Which of 9 crystals of space group R32 that contain oxygen had a mean nearest-neighbour distance of 2.04 Å, within 0.01 Å? To find out, we calculated the mean nearest-neighbour distance of one candidate at a time, using r2SCAN in the unnamed code.

The mean atomic mass of each candidate was known beforehand and is listed below.

| candidate | mean atomic mass (u) |
|---|---|
| KLiTa2O6 | 50.4 |
| HfAl2PbO6 | 53.6 |
| Cs12Br5Cl3O2 | 96.9 |
| LaYGa2O6 | 46.3 |
| Zn5CdO6 | 44.6 |
| YInO3 | 50.3 |
| LaYO3 | 55.2 |
| BaTiAl2O6 | 33.5 |
| BaSc2HfO6 | 50.2 |

Among crystals of space group R32 that contain oxygen, a higher mean atomic mass had mostly gone together with a larger mean nearest-neighbour distance in earlier results. This pattern helped us decide which candidate to try.

We began with Zn5CdO6 and obtained a mean nearest-neighbour distance of 1.99 Å. The result was below the target. We therefore picked BaSc2HfO6, with a higher mean atomic mass of 50.2 u, and got 2.06 Å. The result was above the target. We therefore picked LaYGa2O6, with a lower mean atomic mass of 46.3 u, and got 2.04 Å. Its result fell within the tolerance of the target, and we ended the search after three runs.